Search over share of Na replaced by Rb for a target density of NaH (rock salt)

Goal: the share of Na replaced by Rb at which the density of NaH (rock salt) reaches 2.4 g/cm³, within 0.1 g/cm³. Calculations use PBE in Quantum ESPRESSO. The choice is limited to 0, 25, 50, 75 and 100 %. Runs at other settings are not possible.

The first run is at 0 %. It gives 1.4 g/cm³.

An extreme setting was used for the first run. The value it gave was too low. The search can only move one way from there. 25 % came next. It gave 1.8 g/cm³.

Not far enough yet. Going on to 75 % gives 2.4 g/cm³.

The value is within the tolerance. The target was 2.4 g/cm³. Runs made: three runs.

Each run from the steps above is listed here. The order is the order of the runs.

```
share replaced (%)  density (g/cm³)
0                               1.4
25                              1.8
75                              2.4
```